**Finding a target density among crystals of space group Pmma**

We look among 14 crystals of space group Pmma for one with a density of 2.9 g/cm³, within 0.4 g/cm³. The density is calculated with PBE in VASP, one candidate after another.

Before the search begins, the mean atomic mass is known for all candidates. The values are listed below.

| candidate | mean atomic mass (u) |
|---|---|
| ZrTa2N4 | 73 |
| TiPt | 121 |
| NiSi | 43 |
| PtAs | 135 |
| KNa | 31 |
| PtMo | 146 |
| LiMo2 | 66 |
| KZr | 65 |
| CaHf | 109 |
| Ti3Al | 43 |
| Si4S | 29 |
| Pt2Te | 173 |
| Si5S | 29 |
| MoGe | 84 |

To guide the choice, we rely on earlier results for crystals of space group Pmma: in these, a higher mean atomic mass is mostly found together with a higher density.

The search opens with Ti3Al, which gives 4.2 g/cm³. To bring the value down, the next candidate is Si5S, with a lower mean atomic mass, namely 29 u. Its result is 3.0 g/cm³. The result agrees with the target within the tolerance, so the search ends with this crystal.